# Setting the mean nearest-neighbour distance of HfSnSe2S2 (single layer) by varying the biaxial strain in its plane

Using the chgnet package with CHGNet 0.3.0, runs at several settings were made to find the biaxial strain in its plane at which the mean nearest-neighbour distance of HfSnSe2S2 (single layer) is 2.632 Å, within 0.001 Å. Only the settings 0, +1.5, +3 and +6 % were available for the runs.

A first run was made at 0 % and gave 2.612 Å.

Physics gives a clear hint here: stretching a crystal usually moves its atoms apart. With the value too low, the next setting to try was +3 %, and it produced 2.622 Å.

A straight line through the last two runs reaches the target at about +6.0 %, so the next run was made at the nearest available setting, +6 %, which gives 2.632 Å.

As this falls within the allowed deviation from 2.632 Å, the search stopped here, having taken three runs in total.

The table below lists all of the runs described above, in the order in which they were carried out.

| strain (%) | mean nearest-neighbour distance (Å) |
|---|---|
| 0 | 2.612 |
| 3 | 2.622 |
| 6 | 2.632 |